Which of 9 crystals that contain molybdenum has a phonon-limited resistivity at 300 K of 11.9 μΩ cm, within 0.7 μΩ cm? We calculate the phonon-limited resistivity at 300 K for one candidate at a time with PBEsol in the unnamed plane-wave code. Previous calculations provide the Drude plasma energy of each candidate. The table lists them.

| candidate | structure | Drude plasma energy (eV) |
|---|---|---|
| WMoSi2Ge2 | Cmmm | 2.5 |
| TiCu2Mo | Pmmm | 6.2 |
| ZrMoC2 | P-6m2 | 3.2 |
| MoGe | WC type | 3.5 |
| PtRhMo2 | Pmm2 | 5.9 |
| TiNbMo2 | Heusler | 7.8 |
| MoSb | WC type | 4.4 |
| TaMo2 | I4/mmm | 7.2 |
| Ti2AlMo | Heusler | 3.6 |

Within crystals that contain molybdenum, earlier results show that the phonon-limited resistivity at 300 K is mostly lower when the Drude plasma energy is higher. Candidates are chosen with this in mind.

For MoGe, the first candidate, the calculation gives 14.2 μΩ cm.

We need a lower value and therefore a higher Drude plasma energy. The next candidate, Ti2AlMo (3.6 eV), yields 37.2 μΩ cm.

The result for Ti2AlMo moved away from the target, against the rule of thumb. The Drude plasma energy is therefore not all that counts, and the search goes on. We need a lower value and therefore a higher Drude plasma energy. The next candidate, TiNbMo2 (7.8 eV), yields 11.5 μΩ cm.

The result for TiNbMo2 is 11.5 μΩ cm. This meets the target, and the search is complete.